The aim is to find, among 11 crystals of space group P2_1/c, one whose formation energy is -0.2416 eV/atom to within 0.0200 eV/atom. Each candidate is calculated in turn with r2SCAN+D3(BJ), using VASP. The table below lists the mean nearest-neighbour distance for each candidate, taken from earlier calculations.

```
candidate  mean nearest-neighbour distance (Å)
H3C4S                                    1.198
Te3Cl2                                   2.587
ZnSnN2                                   2.025
ZrSe2                                    2.670
P2Se3                                    2.282
H4C5                                     1.121
Se3Cl2                                   2.302
As2S3                                    2.265
C5Br4                                    1.611
GeSe2                                    2.364
S3Cl2                                    2.095
```

Among crystals of space group P2_1/c, a larger mean nearest-neighbour distance has mostly gone with a lower formation energy in earlier results. We use that to guide the choice.

The search begins with S3Cl2. Its formation energy is -0.1866 eV/atom. Being too high, this points towards a larger mean nearest-neighbour distance. The candidate P2Se3, with a mean nearest-neighbour distance of 2.282 Å, gives -0.0645 eV/atom. With P2Se3, the result went the wrong way despite the rule of thumb. The mean nearest-neighbour distance is not the whole story, but we continue. Being too high, this points towards a larger mean nearest-neighbour distance. The candidate Te3Cl2, with a mean nearest-neighbour distance of 2.587 Å, gives -0.4028 eV/atom. Drawing a straight line through the last two points, the target should sit at a mean nearest-neighbour distance near 2.442 Å. The closest remaining candidate is GeSe2 at 2.364 Å, which gives -0.2945 eV/atom. Below the target. Se3Cl2 has a smaller mean nearest-neighbour distance, 2.302 Å, and gives -0.2527 eV/atom. With that, the crystal we were after is found, after five runs.